## The biaxial strain in the (0001) plane at which GaAl3N4 (P3m1) reaches a given mean nearest-neighbour distance

The question here is what biaxial strain in the (0001) plane brings the mean nearest-neighbour distance of GaAl3N4 (P3m1) to 1.918 Å, within 0.002 Å. Runs with PBEsol in VASP are used to find it. Within this data set, results can only be looked up at -1.5, 0, +1.5 and +3 %.

The first setting tried is 0 %, and the result is 1.902 Å. The value so far is too low. Since stretching a crystal usually moves its atoms apart, the next run uses +3 %, which gives 1.917 Å. The result is within the tolerance, so the search stops here.